# The band gap we want: a search through crystals that contain selenium

Among 17 crystals that contain selenium, I look for one with a band gap of 1.8 eV, within 0.1 eV, calculating one candidate at a time with HSE06+D3 in VASP 6.6.1. We already have the mean nearest-neighbour distance for every candidate from earlier calculations. They are:

\begin{tabular}{lrr}
\hline
candidate & structure & mean nearest-neighbour distance (Å) \\
\hline
Al2SeS & Cm & 2.352 \\
Bi4Sb2Te3Se4S2 & P-1 & 2.782 \\
H2SeC10O2F4 & P-1 & 1.315 \\
BiSb3Te4Se2 & Pm & 2.950 \\
H3SeC4 & P2\_1/c & 1.214 \\
SbAs3Te4Se2 & Pm & 2.763 \\
In4Sb4SeS3 & Cm & 2.628 \\
Mo2SeS3 & Pm & 2.401 \\
AlIn3Se4 & Cm & 2.552 \\
ZrSe3 & P2\_1/m & 2.527 \\
Sc3SbTe4Se2 & Pm & 2.784 \\
Bi4Te3SeS2 & Cm & 2.946 \\
Ca2Al2Se5 & P-3m1 & 2.526 \\
Mg2AsPSe6 & R3 & 2.339 \\
Ga4Se3S & Cm & 2.411 \\
P4Se3S3 & P2\_1 & 2.161 \\
PH2SeC8F3 & P-1 & 1.347 \\
\hline
\end{tabular}

I let earlier results for crystals that contain selenium guide the choice. In those, the band gap is mostly smaller where the mean nearest-neighbour distance is larger. For AlIn3Se4, the first candidate, the band gap comes out at 1.6 eV. Since the result lies below the target, I pick Ga4Se3S, whose mean nearest-neighbour distance is smaller at 2.411 Å. It gives 2.1 eV. Going by a straight line through the last two results, the target lies near a mean nearest-neighbour distance of 2.496 Å. The closest remaining candidate is Ca2Al2Se5, at 2.526 Å, which gives 1.7 eV. This meets the target 1.8 eV within the tolerance, and the search ends with this crystal.